### The biaxial strain in the (001) plane required for a chosen density in Ti3MoSi3Ge (Pm)

At which biaxial strain in the (001) plane does the density of Ti3MoSi3Ge (Pm) come to 5.492 g/cm³, to within 0.010 g/cm³? We answer this question with PET-MAD-S 1.6 calculations in UPET 0.3.1. Only the settings -2, -1, 0, +1 and +2 % may be used for runs. Intermediate values are not accessible.

The first run, at 0 %, gives 5.430 g/cm³. As the value found so far is too low and stretching a crystal usually lowers its density, the search continues with -2 %. The result at this setting is 5.565 g/cm³. Drawing a straight line through the two most recent points, we expect the target at roughly -0.9 %. The closest setting we can use is -1 %. It gives 5.496 g/cm³. The result is within the tolerance, so the target of 5.492 g/cm³ is met and no further runs are needed.